The question was which of these 10 crystals that contain oxygen has a Debye temperature of 365.4 K, give or take 30.0 K. I ran the candidates one by one with PBEsol+D3(BJ) in SIESTA. These are the mean nearest-neighbour distances from earlier calculations, one per candidate.

```
candidate,mean nearest-neighbour distance (Å)
MgO (rock salt),2.10
Ca2MgO3 (P-3m1),2.26
BaSrAgSbO6 (I-4),2.14
Ca8Bi4SO (Cmmm),2.66
SiO2 (rutile),1.77
Sr6SnPbO2 (Fm-3m),2.73
SrMg3O4 (Pm-3m),2.27
Ba2AgSbO6 (I4/m),2.15
GeO2 (rutile),1.90
Al2O3 (R-3c),1.86
```

For crystals that contain oxygen, earlier results show a clear trend. A larger mean nearest-neighbour distance usually means a lower Debye temperature. So I picked candidates with that in mind.

The first candidate was GeO2. Its Debye temperature came out at 519.2 K.

That is too high, so I picked a crystal with a larger mean nearest-neighbour distance: BaSrAgSbO6, at 2.14 Å. It gave 352.3 K.

That matches 365.4 K within the tolerance. This is the one. It took two runs.